We want to find, among 11 crystals of space group Cm that contain arsenic, one whose volume per atom is 31.684 Å³ to within 0.600 Å³. Each candidate is calculated in turn with PET-OMat-S in UPET.

For each candidate, the mean atomic mass is known in advance, as listed here.

<table>
<tr><th>candidate</th><th>mean atomic mass (u)</th></tr>
<tr><td>Ga3InAsN3</td><td>55.12</td></tr>
<tr><td>Nb2W2As3P5</td><td>77.76</td></tr>
<tr><td>AlGa5As2N4</td><td>48.46</td></tr>
<tr><td>Al2Ga2AsP3</td><td>45.16</td></tr>
<tr><td>Al2Ga3Sb3AsP</td><td>73.43</td></tr>
<tr><td>Al3GaIn2As6</td><td>69.15</td></tr>
<tr><td>Al4SbAs3</td><td>56.81</td></tr>
<tr><td>Al3InSb3As</td><td>79.50</td></tr>
<tr><td>GaIn3AsP3</td><td>72.75</td></tr>
<tr><td>AlIn4Sb2As3</td><td>95.45</td></tr>
<tr><td>Ga3In3Sb5As</td><td>103.11</td></tr>
</table>

Earlier results help here. Among crystals of space group Cm that contain arsenic, those whose mean atomic mass is higher mostly have a volume per atom that is larger, and this guides the choice.

We begin with Al2Ga2AsP3, which gives 21.518 Å³. This is too low, so we turn to a crystal with a higher mean atomic mass: Al2Ga3Sb3AsP, with 73.43 u. It gives 26.677 Å³. The last two results, taken along a straight line, point to a mean atomic mass of about 100.87 u. Among those left, Ga3In3Sb5As with 103.11 u is nearest, and it gives 32.044 Å³. It matches the target of 31.684 Å³, and the search stops with this crystal.